**Screening crystals of space group P-4m2 by elastic constant C12**

The search covers 14 crystals of space group P-4m2, looking for an elastic constant C12 of 72 GPa give or take 5 GPa. Each candidate is calculated in turn, with PET-OMat-S in UPET. The table lists the volume per atom for each candidate, taken from earlier calculations.

| candidate | volume per atom (Å³) |
|---|---|
| KCuMoN2 | 16.615 |
| PbC3 | 12.094 |
| NaZnCuTe2 | 26.312 |
| Al2GaTlSb4 | 32.224 |
| KLiMoN2 | 15.990 |
| La2O3 | 18.882 |
| Hf2TiVMo8 | 17.341 |
| Mn4GaCo2Si | 11.507 |
| InAlSb2 | 33.205 |
| Ga2PN | 15.962 |
| AlPtW6 | 15.865 |
| VFeNi3Pt3 | 13.148 |
| LiNd2AgBi4 | 27.869 |
| Lu2FeRuSi2 | 17.711 |

For crystals of space group P-4m2, earlier results link a larger volume per atom with a lower elastic constant C12 in most cases. That trend steers the choice of candidate.

1. InAlSb2 is calculated first and gives 19 GPa.
2. Since the value is too low, NaZnCuTe2 is chosen for its smaller volume per atom of 26.312 Å³. Its result is 20 GPa.
3. Too low. The next candidate should have a smaller volume per atom, so La2O3 (18.882 Å³) is tried. It gives 69 GPa.

The crystal matches the target of 72 GPa, so no further crystals need checking.